The task is to find, among 13 crystals of three elements, a crystal whose Debye temperature is 240.77 K. A deviation of 20.00 K is allowed. The calculations use PET-OMat-S in UPET 0.3.1, one crystal after another.

Each candidate's mean nearest-neighbour distance is known from earlier calculations and is shown in the table.

\begin{tabular}{lr}
\hline
candidate & mean nearest-neighbour distance (Å) \\
\hline
Li18Si3Pb5 (P3m1) & 2.6841 \\
TbIrSi2 (Immm) & 2.5543 \\
AlFe5Si4 (P4/mmm) & 2.3722 \\
ZrTi2N3 (C2/c) & 2.1415 \\
CeAg2As2 (P-3m1) & 2.7387 \\
ScInN2 (C2/m) & 2.2768 \\
Rb2PtCl6 (Fm-3m) & 2.6313 \\
NiCuRu2 (R3m) & 2.5587 \\
AlGa2Co2 (P-3m1) & 2.4303 \\
TiVN2 (P-3m1) & 2.0917 \\
CdCo4O5 (I-4m2) & 2.0232 \\
NaBiSe2 (Fd-3m) & 2.9988 \\
AlFe3C (Pm-3m) & 2.0221 \\
\hline
\end{tabular}

Earlier results for crystals of three elements show that those with a larger mean nearest-neighbour distance mostly have a lower Debye temperature. We use this to choose the next candidate.

1. The search begins with AlGa2Co2, which gives 431.93 K.
2. Too high. We move to a larger mean nearest-neighbour distance and choose Li18Si3Pb5 (2.6841 Å). This gives 247.82 K.

With 247.82 K, Li18Si3Pb5 meets the target. The search is over after two runs.